Using UPET with PET-OMat-S, we calculate the formation energy of 11 crystals that contain vanadium one at a time, until one reaches -0.68 eV/atom within 0.03 eV/atom.

Earlier calculations give the mean nearest-neighbour distance of each candidate, listed below.

| candidate | structure | mean nearest-neighbour distance (Å) |
|---|---|---|
| Nb4VN5 | P-6m2 | 2.2040 |
| VCoPt2Si4 | Pm | 2.4047 |
| VFe | Cmmm | 2.4922 |
| HfTi2V2Si3 | Pmmm | 2.5931 |
| VFe7B4 | Cmm2 | 2.1506 |
| VMnP2 | P-3m1 | 2.3331 |
| NbV | P2_1/m | 2.6548 |
| VPdSiGe | Pm | 2.4919 |
| Zr2TaVSi4 | Pmm2 | 2.6183 |
| Nb3V2CN4 | R-3m | 2.1549 |
| VBiSe4 | Cm | 2.5602 |

Earlier results for crystals that contain vanadium show that those with a larger mean nearest-neighbour distance mostly have a higher formation energy. This guides the choice of candidates.

1. For VPdSiGe, the first candidate, the result is -0.32 eV/atom.
2. Too high. Moving to a smaller mean nearest-neighbour distance, we try VMnP2 (2.3331 Å) and get -0.67 eV/atom.

Here the search ends, since this is the crystal that was looked for.